# Finding the isotropic strain at which CsPbBr3 (cubic perovskite) attains a chosen volume per atom

I sought the isotropic strain at which the volume per atom of CsPbBr3 (cubic perovskite) reaches 41.8 Å³ within 0.2 Å³, using PBE calculations in the unnamed code. Calculations can be carried out only at the following settings: -3, -2.4, -1.8, -1.2, -0.6 and 0 %.

I started the search at 0 %, which gave 43.3 Å³.

The value obtained so far was too high. Since a stretched lattice has more volume per atom, I chose -1.2 % as the next setting, which gave 41.7 Å³.

The result agrees with the target within the tolerance, and the search was complete after two runs.